A value of the biaxial strain in the (001) plane is sought for which GaBP2 (P-4m2) has a density of 3.882 g/cm³, within 0.008 g/cm³. The density is calculated with PBEsol using the unnamed plane-wave code. Calculations are available only at the settings -3, -2, -1 and 0 %.

The search is begun at -2 %, where 3.930 g/cm³ is found.
A value that is too high has been obtained up to this point. Given that stretching a crystal usually lowers its density, the next run is made at -1 %. The result is 3.876 g/cm³.
The result agrees with the target, 3.882 g/cm³, to within the tolerance. The search is therefore stopped.
From interpolation between the runs, about -1.11 % is estimated for exactly 3.882 g/cm³.